Screening crystals of three elements by mean nearest-neighbour distance

Using PET-OMat-S in UPET 0.3.1, we calculate the mean nearest-neighbour distance of 10 crystals of three elements one at a time until one lies within 0.03 Å of 2.27 Å. Each candidate's mean atomic mass is already available. The table lists it.

| candidate | structure | mean atomic mass (u) |
|---|---|---|
| ZrSi5N8 | Pm | 24.55 |
| LiScO2 | I4_1/amd | 20.97 |
| MnFeNi | I4mm | 56.49 |
| MnSiN2 | Pna2_1 | 27.76 |
| BaPd2P2 | P4/mmm | 82.42 |
| Cu2GeS3 | Cc | 49.32 |
| Cs2CdCl4 | I4/mmm | 74.29 |
| ZnCo2Te4 | spinel | 99.09 |
| Fe3CoNi3 | Imm2 | 57.51 |
| YNiGe3 | Cmmm | 73.10 |

Within crystals of three elements, earlier results show that the mean nearest-neighbour distance is mostly larger when the mean atomic mass is higher. Candidates are chosen with this in mind. First we calculate Cs2CdCl4: the mean nearest-neighbour distance is 2.90 Å. We need a lower value and therefore a lower mean atomic mass. The next candidate, MnSiN2 (27.76 u), yields 1.85 Å. A straight line through the last two results puts the target at a mean atomic mass of about 46.37 u. Of those left, Cu2GeS3 comes nearest (49.32 u), and it gives 2.27 Å. With this result the target of 2.27 Å is met, and the search among the crystals is complete.